The task is to locate the biaxial strain in the (11-20) plane at which In7Te10 (R32) reaches a density of 5.84 g/cm³, with a tolerance of 0.02 g/cm³. Calculations were done with PBEsol in the unnamed code. Runs are available only at -2.4, -1.2, 0, +1.2 and +2.4 %.

At -2.4 %, the starting point, the result is 5.90 g/cm³. The value so far is too high. Since stretching a crystal usually lowers its density, the next run moves to 0 %, which gives 5.74 g/cm³.

From the last two points, a linear estimate places the target at about -1.5 %. The run at -1.2 %, the closest setting, returns 5.83 g/cm³. This lies within tolerance of the target of 5.84 g/cm³, and the search ends after three runs.

Below is the complete list of runs, kept in the order they were performed.

```
strain (%)  density (g/cm³)
-2.4                   5.90
0                      5.74
-1.2                   5.83
```